At which strain along [11-20] under uniaxial stress does the minimum direct gap of BeO (wurtzite) come to 10.290 eV, within 0.010 eV? This question is answered here with G0W0@PBE calculations in VASP. For the structures, I used geometries that had been relaxed earlier with PBEsol. Only the settings 0, +1, +2 and +3 % were available for the runs.

A first run was made at 0 % and gave 10.379 eV. Run one used an end setting and came out too high. That leaves settings on one side only. Next is +1 %, which gives 10.290 eV. This value is sufficiently close to the target, and so no further runs were needed.